This record addresses the following question: at which pressure does the mean nearest-neighbour distance of AlIr (CsCl type) reach 2.5514 Å, within 0.0020 Å? The answer is determined by calculations with PBEsol in Quantum ESPRESSO 7.5. Results exist for the settings 0, 4, 8, 12 and 16 GPa only. Intermediate settings were not computed.

At 0 GPa, the initial calculation yields 2.5889 Å. As pressure usually brings the atoms closer together, and the value obtained so far was too high, the search continued with 4 GPa. The result was 2.5755 Å. A linear estimate from the last two results places the target near 11.2 GPa. The closest setting, 12 GPa, gives 2.5513 Å. This value lies within the tolerance of the target, and the search stops after three runs.